We want the strain along [010] under uniaxial stress at which RuSbS (P2_1/c) has a density of 7.651 g/cm³, with a tolerance of 0.005 g/cm³. Each run is a PET-MAD-S 1.6 calculation in UPET. For this question, the set of allowed settings is fixed: -0.75, 0, +0.75 and +1.5 %.

The first run, at 0 %, gives 7.619 g/cm³.

At this point the result is too low. It is known that stretching a crystal usually lowers its density. Applying this, the next setting is -0.75 %, and the run gives 7.652 g/cm³.

This is within the tolerance, so the search ends.